### Locating the biaxial strain in the (001) plane at which MgZnTe2 (P-4m2) attains a prescribed volume per atom

The question here is at which biaxial strain in the (001) plane the volume per atom of MgZnTe2 (P-4m2) reaches 30.1 Å³, within 0.1 Å³, and calculations with PBEsol in Quantum ESPRESSO 7.5 are used to answer it. Only the settings -4.5, -3, -1.5 and 0 % are open to calculation, which means that the value in question has to be located within this fixed set.

Starting at 0 %, one obtains 30.5 Å³.

It is known that stretching a crystal usually gives it more volume. With the current value too high, this fixes the side on which the search must continue, and the run with -1.5 % returned 30.1 Å³. This meets the target 30.1 Å³ within the tolerance, which concludes the search after two runs.